Here we search for one setting. What strain along [100] under uniaxial stress brings the mean nearest-neighbour distance of NbAs (I4_1md) to 2.609 Å? We accept any result within 0.001 Å. The runs use GPAW with PBEsol. The available settings are -1.5, 0, +1.5 and +3 %. No values in between can be computed here.

The first run is at 0 %. It gives 2.602 Å. So far the value is too low. Since stretching a crystal usually moves its atoms apart, the search moves to +1.5 %. That run gives 2.605 Å. A linear estimate from the last two runs puts the target near +3.5 %. We take the closest setting we have, +3 %. The result is 2.608 Å. This is close enough to the target of 2.609 Å. We stop here.

Below, each run appears once, in the order in which it was made.

| strain (%) | mean nearest-neighbour distance (Å) |
|---|---|
| 0 | 2.602 |
| 1.5 | 2.605 |
| 3 | 2.608 |